**Finding the strain along [1-100] under uniaxial stress that gives BN (P-6m2) the wanted minimum direct gap**

To find the strain along [1-100] under uniaxial stress that brings the minimum direct gap of BN (P-6m2) to 4.053 eV, within a tolerance of 0.004 eV, a sequence of GFN1-xTB calculations was run with tblite 0.8.0. Only the settings -4.5, -3, -1.5 and 0 % are accessible to the calculations, which restricts the comparison to these points.

The first run, at 0 %, gives 3.971 eV. A value that is too low at the very end of the range leaves only the settings on one side to be tried, and the search accordingly moved to -3 %, where the result was 4.040 eV. Moving in the right direction without yet reaching the target, the search proceeds to -4.5 %, where the result is 4.055 eV. Since this meets the target of 4.053 eV within the tolerance, the search ended here, having required three runs in all.